This search covers 14 point defects in crystals that contain rhenium. The target is a change in volume per atom of 1.9 %, within 0.2 %, and each candidate gets its own PBE+D3(BJ) run in VASP. The table lists the distance to the site's neighbours of each candidate from earlier calculations.

```
candidate   crystal structure                      defect  mean distance to neighbours (Å)
ReMo3Se2S6                 Cm                    8.33% Cl                           2.6865
ReSnSeS3                 P3m1  Al-doped, cell of 24 atoms                           2.5057
ReMo3Se3S5                 Pm   P-doped, cell of 24 atoms                           2.4269
ReMo3S8                  Pmm2                    12.5% Br                           2.6609
ReW3Se2S6                  Cm                     16.7% P                           2.4238
TaReMo2S8                Imm2                    12.5% Sb                           2.7876
ReMoSn2S8                Pmm2  Sb-doped, cell of 24 atoms                           2.6539
NbReTeS3                 P3m1   P-doped, cell of 24 atoms                           2.4110
HfReSe2S2               P-6m2  As-doped, cell of 24 atoms                           2.6085
ReMoS4                   C2/m   P-doped, cell of 24 atoms                           2.4337
ReWSeS3                  P3m1                     8.33% P                           2.4011
ReW2MoS8                 Pmm2  Nb-doped, cell of 24 atoms                           2.4375
ReSeS                     P-1                      25% Cl                           2.6151
ReWMo2S8                 Imm2                     6.25% N                           2.0361
```

Earlier results show a trend for point defects in crystals that contain rhenium. A larger distance to the site's neighbours usually comes with a larger change in volume per atom. We choose candidates with this in mind.

1. We start with P-doped ReMo3Se3S5, which gives −1.0 %.
2. That falls short. A larger distance to the site's neighbours should help, so we take TaReMo2S8 with 12.5% Sb with 2.7876 Å. It yields 4.2 %.
3. The linear estimate is a distance to the site's neighbours of about 2.6281 Å. The closest remaining candidate is ReSeS with 25% Cl, at 2.6151 Å, which gives 2.0 %.

That matches 1.9 %. The search ends after three runs.